The question is at what share of S replaced by Se the volume per atom of HgS (zinc blende) reaches 25.83 Å³, to within 0.20 Å³. It is answered by calculations with PET-OMAD-S in UPET 0.3.1. Only 0, 25, 50, 75 and 100 % are on offer as run settings.

At 50 % the calculation returns 27.04 Å³. Too high so far. A second run at 25 % is needed to see which way to move. Result: 26.17 Å³. That step helped but fell short, and the next run goes on to 0 %. Result: 25.33 Å³. Closing this one unmatched. 25 % is the closest result (26.17 Å³), but like its neighbour it sits outside the tolerance. Since 25.83 Å³ lies between the results for 0 % and 25 %, a straight-line estimate puts it at about 15 %.